Finding the strain along [001] under uniaxial stress that gives CoSi (P2_13) the wanted maximum zone-centre phonon frequency without LO shift

For CoSi (P2_13) I looked for the strain along [001] under uniaxial stress that gives a maximum zone-centre phonon frequency without LO shift of 411.1 cm⁻¹, accepting a deviation of up to 0.3 cm⁻¹. The calculations were done with GFN1-xTB in tblite 0.8.0. Runs are available only at -1, 0, +1 and +2 %.

Starting point: -1 %, with a result of 420.0 cm⁻¹. The first run was at the end of the setting range, and its value was too high. With only one direction left, I moved to 0 %, which gave 411.1 cm⁻¹. That is within tolerance, so I stopped there.